The aim is to find which of 12 crystals with the Heusler structure has an elastic constant C12 of 56.85 GPa, to within 4.00 GPa. The elastic constant C12 is calculated for one candidate at a time with r2SCAN in the unnamed plane-wave code. Each candidate's mean nearest-neighbour distance is already known from earlier work and is given in the table below.

| candidate | mean nearest-neighbour distance (Å) |
|---|---|
| GaFeCo2 | 2.4560 |
| Al2CoAg | 2.6040 |
| Ni2AgSn | 2.6507 |
| PtWGe2 | 2.6952 |
| Zn2CuAu | 2.6380 |
| ZnFeCo2 | 2.4546 |
| NbNiMo2 | 2.6885 |
| Mg2ZnAg | 2.8434 |
| MnNi2Ge | 2.4973 |
| Ac2ZnGe | 3.3756 |
| LiAl2Co | 2.5168 |
| LiPd2Sn | 2.7258 |

Candidates are picked using a trend seen in earlier results for crystals with the Heusler structure, where a larger mean nearest-neighbour distance mostly goes with a lower elastic constant C12. The first calculation, for ZnFeCo2, gives an elastic constant C12 of 165.27 GPa. Too high, so Mg2ZnAg is chosen next for its larger mean nearest-neighbour distance of 2.8434 Å. Its result is 57.32 GPa. This is the crystal being sought, so the search ends here.